We have 11 films that contain oxygen and want one whose ionisation energy is 4.8 eV, give or take 0.2 eV. We calculate the ionisation energy for one candidate after another with PBE in Quantum ESPRESSO. Here is the mean nearest-neighbour distance for each candidate, taken from earlier calculations.

```
candidate       crystal structure                     film  mean nearest-neighbour distance (Å)
SrO(001)                rock salt                    7.8 Å                                 2.54
Si5S8O2(110)                    –   10 Å, O at the surface                                 1.98
MgO(110)                rock salt                   12.0 Å                                 2.07
CaWO4(001)                 I4_1/a                    5.8 Å                                 1.89
LaBO3(010)                 P2_1/m                   10.3 Å                                 1.57
Ca4ZnO5(110)                 I4/m                   15.9 Å                                 2.24
LaCuSO(11-20)               P-6m2                    8.0 Å                                 2.20
MgV2O6(010)                  C2/m                    3.5 Å                                 1.73
Mg3Zn2O5(0001)                  –  11 Å, Zn at the surface                                 2.03
AlInO3(010)                    Cc                   12.3 Å                                 1.82
AlGaO3(0001)                  R-3                   13.4 Å                                 1.88
```

Here the mean nearest-neighbour distance helps us. For films that contain oxygen, earlier results show that a larger mean nearest-neighbour distance mostly means a lower ionisation energy, so we pick candidates accordingly. Our first calculation, for AlGaO3(0001), gives an ionisation energy of 6.5 eV. The result is above the target, so we go for a larger mean nearest-neighbour distance. With LaCuSO(11-20), at 2.20 Å, we get 3.4 eV. We take a linear estimate through the last two results: a mean nearest-neighbour distance of about 2.06 Å. The best match left is MgO(110), at 2.07 Å, which gives 4.7 eV. That matches what we want, so this crystal is our answer.